Which of 13 crystals of three elements reaches a minimum direct gap of 3.1 eV, within 0.2 eV? To answer this, the minimum direct gap is calculated with AM05 in VASP, one candidate after another.

For each of the candidates, the volume per atom is known from previous calculations, as summarised in the table that follows.

| candidate | structure | volume per atom (Å³) |
|---|---|---|
| YNbO4 | P-4m2 | 11.300 |
| AlBiO3 | R3c | 11.041 |
| Cd3Se2S | P3m1 | 27.334 |
| SrCd2As2 | P-3m1 | 25.302 |
| Y2In3N5 | R-3m | 13.217 |
| AlBAs2 | R3m | 18.187 |
| Zr3HfO8 | P-4m2 | 11.050 |
| ScAlO3 | R3c | 9.773 |
| HfSiC2 | R3m | 12.931 |
| Y3InN4 | R-3m | 13.837 |
| AlAgS2 | P3m1 | 17.923 |
| Na2ClF | P4/mmm | 18.529 |
| Ag2ClF | P4/mmm | 17.695 |

Previous results for crystals of three elements suggest an opposing trend: where the volume per atom is larger, the minimum direct gap is mostly smaller, and the search draws on this.

1. The first candidate is Ag2ClF, and its minimum direct gap is calculated to be 2.2 eV.
2. The result lies below the target, so the next candidate should have a smaller volume per atom. This is Y3InN4, whose volume per atom is 13.837 Å³, and it yields 1.4 eV.
3. The outcome for Y3InN4 goes against the rule of thumb, since it lies further from the target, and so the volume per atom cannot be all that matters. The search carries on. Because the value is below the target, ScAlO3 is tried next, since its volume per atom of 9.773 Å³ is smaller. It returns 4.8 eV.
4. A straight line through the last two results puts the target at a volume per atom of about 11.805 Å³. Among the remaining candidates, YNbO4 comes nearest, with 11.300 Å³, and it gives 2.1 eV.
5. Drawing a straight line through the two most recent results places the target near a volume per atom of 10.734 Å³, so AlBiO3, the closest of those left at 11.041 Å³, is calculated next and yields 3.0 eV.

The search concludes with AlBiO3, which reaches 3.0 eV and so meets the target of 3.1 eV after five runs.